The target is a density of 7.03 g/cm³ for LaSmSb2Te2 (P4mm), with a tolerance of 0.01 g/cm³. The setting varied is biaxial strain in the (100) plane. Each run is a PET-OMat-S calculation in UPET. Calculations can be run at -1.5, -0.75, 0, +0.75 and +1.5 % and at no other settings.

The first run, at 0 %, gives 7.17 g/cm³. The value so far is too high. It is known that stretching a crystal usually lowers its density. The next setting is therefore +0.75 %. It gives 7.10 g/cm³. A linear estimate from the last two runs puts the target near +1.50 %. The run is made at +1.5 %, the closest available setting. The result is 7.03 g/cm³. This is within the tolerance of the target. The search ends.